Search over share of Ga replaced by In for a target volume per atom in AlGa5P6 (Pm)

At what share of Ga replaced by In does the volume per atom of AlGa5P6 (Pm) come to 24.341 Å³, within 0.200 Å³? To answer this, we carried out PBE calculations with VASP 6.6.1. Only the settings 0, 40, 60, 80 and 100 % are accessible in these calculations.

A first run at 60 % gives 23.501 Å³. This is too low, and a single run does not show in which direction to move, so a second run was made at 100 %. It gives 25.405 Å³. Fitting a straight line to the last two points gives an estimate of about 78 %. The next run is at the nearest available setting, 80 %, and gives 24.445 Å³. At 80 %, the result of 24.445 Å³ lies within the tolerance, and the search ends after three runs.

The following table gives the complete list of runs, kept in the order in which they were done.

| share replaced (%) | volume per atom (Å³) |
|---|---|
| 60 | 23.501 |
| 100 | 25.405 |
| 80 | 24.445 |